Among 13 crystals of four elements, one with a band gap of 2.07 eV within 0.10 eV is sought. Candidates are calculated one after the other with PBE0@PBE using GPAW. The crystal structures used in these calculations had previously been relaxed with PBE+D3(BJ). The mean atomic mass of each candidate is already known and is listed in the following table.

```
candidate,structure,mean atomic mass (u)
LiInP2O6,C2,27.97
GaInSeS,P3m1,73.89
SrPbAsBr,Pmm2,112.41
RbNaBr2O8,R3m,33.02
AlGa2B3P6,Amm2,32.06
ZrHf3Se2S6,Cm,81.42
Al2Ga9InSe12,P31m,72.66
GaIn3Te2Se2,Cm,103.42
ZrPbBr2O2,P4mm,81.70
CaMgPBr,R3m,43.82
AlB3P2N2,Imm2,18.67
Li2NbPS6,R3,33.01
RbNaI2O8,R3m,40.85
```

Among crystals of four elements, a higher mean atomic mass has generally been found to accompany a smaller band gap in earlier results. The selection of candidates is guided accordingly.

1. The calculation for CaMgPBr, taken first, gives 3.45 eV.
2. Since the result exceeds the target, the next candidate is chosen with a higher mean atomic mass. This is GaInSeS, with a mean atomic mass of 73.89 u, and its calculation yields 2.03 eV.

As this value is within the tolerance of the target, the search is concluded, and this crystal is the one sought.